# Effect of biaxial strain in the (001) plane on the density of states near the Fermi level of NaNiSe2 (C2/c)

This section determines, by PBEsol calculations in VASP 6.6.1, the biaxial strain in the (001) plane for which the density of states near the Fermi level of NaNiSe2 (C2/c) is 0.680 states/eV per atom, within 0.007 states/eV per atom. Calculations can be carried out only at the following settings: -2, -1, 0, +1 and +2 %.

The initial run is made at 0 % and gives 0.667 states/eV per atom. The result falls short of the target, but one run does not indicate the direction of change. A second run at +2 % gives 0.730 states/eV per atom. The target lies between the results at 0 % and +2 %, so the next run is made at +1 %, between them. It gives 0.700 states/eV per atom. No available setting met the tolerance. The target of 0.680 states/eV per atom lies between the results for the neighbouring settings 0 % and +1 %, but neither falls within the tolerance. The closer of the two is 0 %, with 0.667 states/eV per atom. Linear interpolation between the two results places the target at about +0.4 %.